The question is at which share of Cd replaced by Zn the volume per atom of Cd5SeS4 (Imm2) reaches 20.35 Å³, within 0.30 Å³. Calculations with PET-MAD-S 1.6 in UPET 0.3.1 answer it. Runs are available only at 0, 20, 60, 80 and 100 %.

The first setting is 80 %. It gives 21.25 Å³. The value is above the target. The direction is not yet known. A second run at 20 % gives 24.73 Å³. The last two runs, joined by a straight line, point to about 96 %. The next run is at 100 %, the nearest setting. It gives 20.18 Å³. This is within the tolerance of the target, so the search stops.